Adjusting the mean nearest-neighbour distance of Li8HfO6 (R-3) by biaxial strain in the (0001) plane

For Li8HfO6 (R-3), the task is to locate the biaxial strain in the (0001) plane that gives a mean nearest-neighbour distance of 1.97 Å, with a tolerance of 0.01 Å. The runs are done with PET-OMat-S in UPET. Runs exist for -1, 0, +1 and +2 % and for no other settings, so the question has to be answered on this grid.

A first calculation at 0 % yields 1.94 Å. Our current result is too low. We know from physics that stretching a crystal usually moves its atoms apart. This points to +2 % as the next setting, and the calculation gives 1.97 Å. This agrees with the target within the tolerance, which concludes the search.